Calculations with SevenNet-l3i5 in SevenNet 0.13.0 determine at which thickness of a film with (11-20) faces the surface energy of CoRh (WC type) reaches 2.164 J/m² within 0.010 J/m². Calculations are available only at 3.9, 5.2, 6.5 and 7.9 Å.

The calculation at 6.5 Å comes first and gives 2.133 J/m². This falls short of the target, and a single point does not show which way to move. A run at 7.9 Å gives 2.000 J/m². Wrong direction, so we turn to 3.9 Å, on the other side, which gives 2.200 J/m². Since the target falls between the results at 3.9 Å and 6.5 Å, we run at 5.2 Å, which lies between them, and obtain 2.162 J/m². The target of 2.164 J/m² is thus met within tolerance, after four runs.